I looked for a crystal among 13 crystals that contain oxygen with an effective hole mass of 0.7 mₑ, within 0.1 mₑ, calculating the effective hole mass for one candidate at a time with RPBE in GPAW. The structures used here are those obtained from an earlier relaxation with PBE. Earlier calculations provide the band gap for each candidate, as listed in the following table.

| candidate | structure | band gap (eV) |
|---|---|---|
| Li2In2SiGe3O12 | P1 | 2.82 |
| Li2Al2SiGe3O12 | P1 | 3.76 |
| Ti3CO8 | P3m1 | 2.73 |
| Sr2TiSnO6 | P4/m | 2.45 |
| LuSc2AlO6 | R3 | 4.50 |
| Si2GeSnO8 | Pmmm | 1.60 |
| MgTeO | R3 | 0.42 |
| Mg2TiSiO6 | R3 | 3.45 |
| TiWBi2O8 | C2 | 1.99 |
| ScAl2BiO6 | R3 | 3.03 |
| ZrGeO4 | Pmn2_1 | 1.81 |
| NaLiTaNbO6 | R3 | 3.23 |
| LiNbO3 | R-3c | 2.50 |

Earlier results for crystals that contain oxygen show that those with a larger band gap mostly have a larger effective hole mass. I used this to guide the choice of the next candidate.

1. The first candidate is Ti3CO8, whose effective hole mass comes out as 1.8 mₑ.
2. The value is above the target. Moving to a smaller band gap, I calculated Si2GeSnO8, whose band gap is 1.60 eV, and found 1.6 mₑ.
3. To bring the result down, I turned to MgTeO, which has a smaller band gap of 0.42 eV. Its result is 0.6 mₑ.

This crystal is therefore the one I was looking for.